**Finding a crystal with a given band gap among crystals that contain tin**

The question is which of 13 crystals that contain tin has a band gap of 1.3 eV. A tolerance of 0.1 eV is allowed. Each candidate is calculated one at a time with r2SCAN in VASP. All structures had been relaxed with PBE before this step.

Below, each candidate appears with its known mean atomic mass.

| candidate | structure | mean atomic mass (u) |
|---|---|---|
| SnPbTeS | Cm | 121 |
| NiCuAuSn | Pmn2_1 | 109 |
| SnPb2SeS2 | Cm | 113 |
| GeSnO4 | P-42_1m | 43 |
| HfSnO4 | Pmma | 60 |
| HfCd4SnO8 | P2/m | 62 |
| GeSn3O8 | Cm | 46 |
| Fe3GeSn | R3m | 72 |
| Cd2SnO4 | spinel | 58 |
| ZrSn3S8 | R-3m | 59 |
| HfSn2N4 | Pm | 67 |
| Si2SnC3 | P3m1 | 35 |
| AuSn4 | Ccce | 134 |

Earlier results for crystals that contain tin show a pattern. Those with a higher mean atomic mass mostly have a smaller band gap. This guides the choice.

The search begins with HfSnO4. It gives 3.4 eV. The result lies above the target. So we move to a higher mean atomic mass. AuSn4, with 134 u, gives 0.0 eV. A straight line through the last two results puts the target at a mean atomic mass of about 106 u. Among those left, NiCuAuSn comes nearest, at 109 u. It gives 0.0 eV. The value falls short of the target. We pick a lower mean atomic mass. HfSn2N4 has 67 u and yields 1.0 eV. The result lies below the target. So we move to a lower mean atomic mass. HfCd4SnO8, with 62 u, gives 1.3 eV. The result meets 1.3 eV. So this crystal is the answer.